**Mean nearest-neighbour distance across crystals that contain titanium: finding a suitable candidate**

Target: a mean nearest-neighbour distance of 2.0414 Å, within 0.0200 Å. Candidates: 14 crystals that contain titanium. Method: r2SCAN in VASP, one crystal per run. The table below gives the known mean atomic mass of each candidate.

```
candidate    structure  mean atomic mass (u)
CaTiPb2O6         P4mm                  59.8
HfTiSiC            R3m                  66.6
Ba2SrTi3O9        Pmm2                  43.3
TiNb              Pmmn                  70.4
Hf3Ti2MoN6          Pm                  67.6
TiIr2Mo5         P-4m2                 114.0
HfTiNbC3          I4mm                  59.2
Ti2N          I4_1/amd                  36.6
TiZnNi2        Heusler                  57.7
BaLaTiFeO6       F-43m                  47.6
Ba2HfTiO6         Pmm2                  59.7
HfTi3Se8            P1                  79.5
HfTi3Si4Ge4         C2                  60.4
Hf2TiMoO8         Pmm2                  52.4
```

For crystals that contain titanium, previous results indicate that the mean nearest-neighbour distance mostly rises with the mean atomic mass: a higher mean atomic mass tends to mean a larger mean nearest-neighbour distance. The choice of candidate follows this trend. We start with CaTiPb2O6. It gives 2.0712 Å. Since the value is too high, the next choice is TiZnNi2, whose mean atomic mass of 57.7 u is lower. It yields 2.5185 Å. TiZnNi2 went the wrong way, contrary to the rule of thumb. Clearly the mean atomic mass does not decide everything here, and we carry on. To bring the value down toward the target, we try a lower mean atomic mass. Ti2N, at 36.6 u, gives 2.0522 Å. This is close enough to the target, and the search among the candidates ends here after three runs.